# Which of the crystals of space group R3m has the wanted maximum zone-centre phonon frequency without LO shift?

The task is to find, among 10 crystals of space group R3m, a crystal whose maximum zone-centre phonon frequency without LO shift is 435.3 cm⁻¹. A deviation of 20.0 cm⁻¹ is allowed. The calculations use PET-OMat-S in UPET 0.3.1, one crystal after another.

Each candidate's mean nearest-neighbour distance is known from earlier calculations and is shown in the table.

```
candidate	mean nearest-neighbour distance (Å)
Hg2SeS	2.6257
InAuTeSe	2.7267
Zn2SeS	2.3909
Ta3VWC5	2.1853
In2SbAs	2.7312
Si2GeSn	2.4710
Al5In2Sb2As5	2.5255
Cd2SeS	2.6004
ScB4P5	2.0303
MgZn3CdTe5	2.7093
```

Earlier results for crystals of space group R3m show that those with a larger mean nearest-neighbour distance mostly have a lower maximum zone-centre phonon frequency without LO shift. We use this to choose the next candidate. For Hg2SeS, the first candidate, we get 225.5 cm⁻¹. The result lies below the target. So we turn to Si2GeSn, which has a smaller mean nearest-neighbour distance of 2.4710 Å. Its value is 421.8 cm⁻¹. This is the crystal sought. We found it after two runs.